The question addressed by these PBEsol calculations in the unnamed code is at which strain along [1-100] under uniaxial stress the band gap of ZnS (R3m) equals 2.116 eV, within a tolerance of 0.008 eV. Runs can be performed at -4.5, -3, -1.5 and 0 %, and at no settings in between.

At -4.5 %, the first calculation gives a value of 1.997 eV. The opening run sat at one end of the available settings, and the value it produced was too low. The remaining candidates all lie on one side, so -1.5 % comes next. Its result is 2.098 eV. The last step went in the right direction but not far enough, so the next run is at 0 %, further on. It gives 2.140 eV. Both neighbouring settings, -1.5 % and 0 %, miss the tolerance, although the target of 2.116 eV lies between their results. The search therefore reports -1.5 % as the closest, with 2.098 eV. Interpolating linearly between the two results gives an estimate of about -0.9 %.